At what biaxial strain in the (001) plane does the minimum optical phonon frequency of FeS2 (Pnnm) reach 204 cm⁻¹, within 1 cm⁻¹? Calculations with PBE in VASP answer this. The choice of setting is limited to -2, -1, 0, +1 and +2 %.

At −2 %, the result is 207 cm⁻¹. The result is too high, and the first run sat at the edge of the range. So only one direction is left. Running −1 % gives 204 cm⁻¹. Close enough to the target of 204 cm⁻¹. The search ends after two runs.